**Crystals of space group P2/m: screening by formation energy**

This entry looks for a formation energy of −0.4087 eV/atom, to within 0.0500 eV/atom, among 10 crystals of space group P2/m, calculating one candidate at a time with r2SCAN in VASP 6.6.1. Previous calculations give these mean nearest-neighbour distances for the candidates.

```
candidate  mean nearest-neighbour distance (Å)
W3MoSi8                                 2.5866
NbW3Si8                                 2.6200
ZrHf3O8                                 2.0798
VCuBr2F                                 2.3332
Co2CuPdO4                               1.8965
Nb2NiPt                                 2.6659
VW3Si8                                  2.5637
Y5InN6                                  2.4124
TiNb7                                   2.8029
YScAlInN4                               2.2031
```

Earlier results for crystals of space group P2/m show that those with a larger mean nearest-neighbour distance mostly have a higher formation energy. This guides the choice among the candidates. A first calculation on TiNb7 returns 0.0044 eV/atom. The result lies above the target, so the search moves to a smaller mean nearest-neighbour distance. Nb2NiPt, at 2.6659 Å, gives −0.3903 eV/atom. This is the crystal we were looking for, so the search stops here.